### Biaxial strain in the (010) plane needed for the target in-plane stress of AlGaIn4Sb4As2 (Cm)

Using PBEsol in VASP 6.6.1, we search for the biaxial strain in the (010) plane at which the in-plane stress of AlGaIn4Sb4As2 (Cm) equals 0.481 GPa within 0.100 GPa. Only the settings -1, -0.5, +0.5 and +1 % are available for runs.

Starting at -1 % gives -0.970 GPa. It is known that more stretching needs more tensile stress. With the value too low, the next setting is +0.5 %, and it gives 0.475 GPa. The target, 0.481 GPa, is met within tolerance. Search complete.